Screening crystals of space group I4/mmm that contain aluminium for a target longitudinal speed of sound

Which of 9 crystals of space group I4/mmm that contain aluminium has a longitudinal speed of sound of 7.78 km/s, within 0.07 km/s? Runs with HSE06 in the unnamed code test one candidate at a time. Each candidate's mean atomic mass is already available:

```
candidate   mean atomic mass (u)
Cr2Al                         44
Al4Co2CuRu                    49
Mn2Al                         46
V2Al                          43
Al4Co2RhRu                    54
NbAl5Pt2                      77
NbAl5Ir2                      77
Al4Co2AgRu                    54
NbAl5Ni2                      43
```

The choice uses a trend seen before in crystals of space group I4/mmm that contain aluminium. Crystals of this kind with a higher mean atomic mass mostly have a lower longitudinal speed of sound. First candidate: Al4Co2AgRu. Its longitudinal speed of sound comes out at 6.79 km/s. The result is too low. Next is a crystal with a lower mean atomic mass: V2Al, with 43 u. It gives 7.74 km/s. It meets the target of 7.78 km/s within the tolerance. The search stops after two runs.